### Searching crystals that contain aluminium for a wanted formation energy

There are 10 crystals that contain aluminium to choose from. We look for one with a formation energy of -0.755 eV/atom, within 0.080 eV/atom. The formation energy is calculated with PBE in VASP, one candidate at a time.

Each candidate comes with a known mean atomic mass. Here are the values.

\begin{tabular}{lrr}
\hline
candidate & structure & mean atomic mass (u) \\
\hline
Al2CuRh & Heusler & 55 \\
ScAlIn2O6 & P4/mmm & 40 \\
Y3Ti2AlO9 & P-3m1 & 36 \\
Mn2AlBi & Pmn2\_1 & 86 \\
Al3Rh2Ir & Cmmm & 80 \\
Er2Cr15Al2 & R-3m & 61 \\
ZnAl2Pd & Heusler & 56 \\
LiAlTe2 & R3m & 72 \\
TaAl & CsCl type & 104 \\
Al4Ni2PtRu & R-3m & 65 \\
\hline
\end{tabular}

The choice is guided by earlier results for crystals that contain aluminium. In those, the mean atomic mass and the formation energy mostly increase together. A higher mean atomic mass therefore points to a higher formation energy.

The first candidate is TaAl. Its formation energy comes out as 0.083 eV/atom. We are above the target. Next is Mn2AlBi, with a lower mean atomic mass of 86 u. Its result is 0.189 eV/atom. With Mn2AlBi, the result moved in the wrong direction. The rule of thumb failed here. Other factors besides the mean atomic mass must matter. The search goes on. We are above the target. Next is Al4Ni2PtRu, with a lower mean atomic mass of 65 u. Its result is -0.737 eV/atom. The value agrees with -0.755 eV/atom within the tolerance. So this crystal is the one we wanted.